For Os2Bi2O7 (Fd-3m), we look for the biaxial strain in the (001) plane at which the volume per atom comes to 12.682 Å³ within 0.020 Å³. All runs use r2SCAN and are done in VASP 6.6.1. Runs can be done at -0.75, 0, +0.75 and +1.5 %, but not at any setting in between or beyond.

The search begins at +0.75 %, with a result of 12.795 Å³. The value we have is too high, and we know that stretching a crystal usually gives it more volume. That points us to 0 %. This run gives 12.693 Å³. That falls close enough to 12.682 Å³, and the search is done.